Using PET-MAD-S 1.6 in UPET, candidates from 11 crystals that contain carbon are calculated one after the other until one has a transverse speed of sound within 0.06 km/s of 4.88 km/s.

Candidates and their known mean atomic mass:

\begin{tabular}{lrr}
\hline
candidate & structure & mean atomic mass (u) \\
\hline
Nb4Al2CN & P-3m1 & 56.5 \\
ScAuC & P6\_3mc & 84.6 \\
Hf2TaSi3C6 & P3m1 & 57.9 \\
SiSnC2 & I-42d & 42.7 \\
Ta2NbC3 & Immm & 81.8 \\
Hf3Ti2NbC6 & C2/m & 66.3 \\
Nb2W2CN & P4mm & 96.6 \\
TaC & NiAs type & 96.5 \\
Si5PbC6 & P3m1 & 35.0 \\
Zr3CN2 & I4/mmm & 52.3 \\
ZrNb2CN2 & I4/mmm & 52.8 \\
\hline
\end{tabular}

Previous data on crystals that contain carbon link a higher mean atomic mass to a lower transverse speed of sound in most cases, and that steers which candidate comes next.

The search starts with ZrNb2CN2, whose transverse speed of sound comes out at 4.10 km/s. Since this falls short, a candidate with a lower mean atomic mass is chosen: Si5PbC6 (35.0 u), which returns 5.22 km/s. The two most recent results, joined by a straight line, point to a mean atomic mass of roughly 40.4 u. SiSnC2, with 42.7 u, is the nearest remaining candidate, and its calculation gave 4.91 km/s. This is the crystal we were looking for, so the search stops here.